For Si3GeSnC3 (P3m1), the pressure giving a change in volume per atom of -8.0 %, within 0.3 %, was sought. The runs used GFN1-xTB in tblite 0.8.0. Runs were available for 1.5, 3, 4.5 and 6 GPa, and only for these.

The search began at 4.5 GPa, which gave -3.8 %.

Too high so far. The direction could not be told from one run, so a run at 1.5 GPa was added, which gave -1.7 %.

The direction of the last step was wrong. A run at 6 GPa, on the other side, gave -8.1 %.

Since this met the target within the tolerance, the search was complete after three runs.

All runs are collected in the table below, in the sequence in which they were performed.

```
pressure (GPa)  change in volume (%)
4.5                             -3.8
1.5                             -1.7
6                               -8.1
```